Selecting among crystals of space group C2/m by maximum zone-centre phonon frequency without LO shift

To find which of 8 crystals of space group C2/m has a maximum zone-centre phonon frequency without LO shift of 337 cm⁻¹ within 20 cm⁻¹, candidates are calculated singly with PBEsol in VASP. Below is the mean nearest-neighbour distance of each candidate, taken from earlier calculations.

```
candidate  mean nearest-neighbour distance (Å)
NaCu3S2                                 2.3466
Mg3ZnSe4                                2.6808
Sc4AlInN6                               2.1616
HfSi2GeO8                               1.8265
Mg3ZnO4                                 2.1044
Y2InCu3O6                               1.9189
Mg3ZnS4                                 2.5515
ZrSi2GeO8                               1.8285
```

Earlier data on crystals of space group C2/m show that the maximum zone-centre phonon frequency without LO shift is mostly lower where the mean nearest-neighbour distance is larger. This holds for crystals of space group C2/m and directs the search.

First, ZrSi2GeO8 is calculated: 849 cm⁻¹. The target lies below this value, so Mg3ZnS4, at a larger mean nearest-neighbour distance of 2.5515 Å, is calculated next: 337 cm⁻¹. The crystal matches the target of 337 cm⁻¹. The search ends after two runs.